### Choosing the shear strain ε_xy that gives MgSe (rock salt) a target band gap

The shear strain ε_xy is varied until the band gap of MgSe (rock salt) lies within 0.01 eV of 1.75 eV. The band gap is obtained with PBEsol in the unnamed code. Only the settings 0, +0.29, +0.57, +0.86, +1.14, +1.43, +1.71 and +2 % are available for calculation.

A first calculation at +1.71 % gives 1.57 eV. This is below the target. Since one run gives no direction, a second is made at +0.86 %. The result is 1.68 eV. A linear estimate from the last two runs places the target near +0.32 %. The run at +0.29 %, the nearest available setting, gives 1.75 eV. This is within the tolerance. The search is complete.